We want the strain along [0001] under uniaxial stress at which the minimum direct gap of CdZnS2 (P3m1) reaches 1.49 eV, within 0.01 eV. PBE calculations in FLEUR answer this. We take the structures as relaxed with PBEsol. Only a fixed set of settings is available: -1, 0, +1 and +2 %.

We begin with 0 %. This gives 1.45 eV.

This is below the target. We do not yet know the direction, so a second run at +2 % follows. It yields 1.34 eV.

Fit a straight line to the last two points. It predicts the target at about −0.7 %. At −1 %, the nearest setting, we obtain 1.49 eV.

This meets the target of 1.49 eV. The search ends.